**Which of the crystals of space group I-4m2 has the desired effective electron mass**

The target is an effective electron mass of 0.14 mₑ, with a tolerance of 0.03 mₑ, and the candidates are 10 crystals of space group I-4m2. Their effective electron mass is calculated one by one with mBJ in VASP 6.6.1. Structural relaxation had been carried out with PBE before the properties were calculated. Earlier calculations provide the band gap of each candidate, and the table below summarises them.

<table>
<tr><th>candidate</th><th>band gap (eV)</th></tr>
<tr><td>Cd5TeSe2S2</td><td>1.67</td></tr>
<tr><td>In3As2P</td><td>0.65</td></tr>
<tr><td>Be4CdSe5</td><td>3.22</td></tr>
<tr><td>Hf2SiPbO8</td><td>3.15</td></tr>
<tr><td>RbCd2AsS</td><td>0.84</td></tr>
<tr><td>Cd5Te3Se2</td><td>1.56</td></tr>
<tr><td>Mg5TeSe2S2</td><td>3.03</td></tr>
<tr><td>HfSi2SnO8</td><td>4.25</td></tr>
<tr><td>Ti2SiSnO8</td><td>2.87</td></tr>
<tr><td>Zn5Te3Se2</td><td>2.17</td></tr>
</table>

Earlier results for crystals of space group I-4m2 indicate that a larger band gap mostly goes together with a larger effective electron mass. The choice of candidates was based on this.

As a starting point, Cd5TeSe2S2 is calculated, giving an effective electron mass of 0.19 mₑ. This is too high, so a crystal with a smaller band gap is tried next: Cd5Te3Se2, whose band gap is 1.56 eV. It gives 0.15 mₑ. This crystal therefore meets the target of 0.14 mₑ, and no further candidates need to be examined.